At what pressure does the mean nearest-neighbour distance of SrCu2O3 (Cmmm) come to 2.013 Å, give or take 0.001 Å? This search answers the question with PET-OMat-S calculations run in UPET. Runs are available at 0, 1.5, 3 and 4.5 GPa and at no other settings.

The first run, at 0 GPa, gives 2.028 Å. The value obtained so far is too high. Since pressure usually brings the atoms closer together, the next run uses 1.5 GPa, which gives 2.023 Å. Drawing a straight line through the last two points puts the target near 4.5 GPa. We run the closest available setting, 4.5 GPa, and obtain 2.013 Å. This is within the tolerance, so the search is complete.